Formation energy search among crystals that contain magnesium

Search among 10 crystals that contain magnesium for a formation energy of −2.4263 eV/atom (tolerance 0.0700 eV/atom). Each candidate run separately, MACE-MPA-0 in MACE 0.3.16. Earlier calculations give the following mean nearest-neighbour distance for the candidates.

\begin{tabular}{lrr}
\hline
candidate & structure & mean nearest-neighbour distance (Å) \\
\hline
Mg2SnO4 & Pbam & 2.0538 \\
MgAlPO5 & P2\_1/c & 1.6589 \\
LuMgNO & P4/mmm & 2.2160 \\
Na2MgGeO4 & Pmm2 & 2.0546 \\
Mg2Zn2SnO5 & R3m & 2.0284 \\
MgHgC2O6 & R-3 & 1.4897 \\
MgSnTeS & P4/mmm & 2.9135 \\
CaLi2MgAsPO8 & P3 & 1.7740 \\
Cs2Mg3SeN2 & P6/mmm & 2.5713 \\
MgMn4S6 & R-3 & 2.4785 \\
\hline
\end{tabular}

Earlier results for crystals that contain magnesium show that a larger mean nearest-neighbour distance mostly goes with a higher formation energy. This guides the choice of candidates here.

Mg2Zn2SnO5 first. Result −1.9149 eV/atom.

Above target, so smaller mean nearest-neighbour distance next: CaLi2MgAsPO8, mean nearest-neighbour distance 1.7740 Å, gives −2.4533 eV/atom.

This is the crystal sought. Search closed.